At which biaxial strain in the (110) plane does the volume per atom of Zr2HfNbO8 (P-4m2) reach 11.06 Å³, within 0.03 Å³? I answer this with MACE-MPA-0 calculations in MACE. You can choose among -3, -2, -1 and 0 %, since these are the settings at which runs can be done.

I start at 0 % and get 11.41 Å³.

The current result is too high. I use the fact that stretching a crystal usually gives it more volume to choose the side, and run -1 %. The result is 11.24 Å³.

A straight line through the last two runs reaches the target at about -2.1 %. The nearest setting available is -2 %, and it gives 11.07 Å³.

Close enough: the search finishes here, after three runs in total.